For InPO4 (Pnma), we look for the strain along [010] under uniaxial stress that gives a volume per atom of 12.444 Å³ within 0.010 Å³. Each run is a calculation with PBEsol in VASP. Runs are available at -2.4, -1.2, 0, +1.2 and +2.4 % and at no other settings.

At -2.4 %, the calculation yields 12.323 Å³. The value obtained so far is too low. Since stretching a crystal usually gives it more volume, the next run uses 0 %, which gives 12.470 Å³.

As the target lies between the values found at -2.4 % and 0 %, the next calculation uses -1.2 %. It gives 12.397 Å³. The settings -1.2 % and 0 % are neighbours, and the target of 12.444 Å³ lies between their results, but neither result is within the tolerance. The closer of the two is 0 %, with 12.470 Å³. A straight line between the two results reaches the target at about -0.4 %.